Biaxial strain in the (010) plane required for a given density of GaIn4P5 (Cm)

The objective is a density of 4.982 g/cm³ for GaIn4P5 (Cm), to within 0.020 g/cm³, by adjusting the biaxial strain in the (010) plane. Each run is an LDA calculation in VASP. Calculations are available only at the following settings: -3, -1.5, 0, +1.5 and +3 %.

The search begins at −1.5 %, which gives 4.885 g/cm³. With the result too low, the next setting is chosen on the side indicated by physics: stretching a crystal usually lowers its density. The run at −3 % returns 4.976 g/cm³. The result agrees with the target of 4.982 g/cm³ within the tolerance, so no further runs are needed.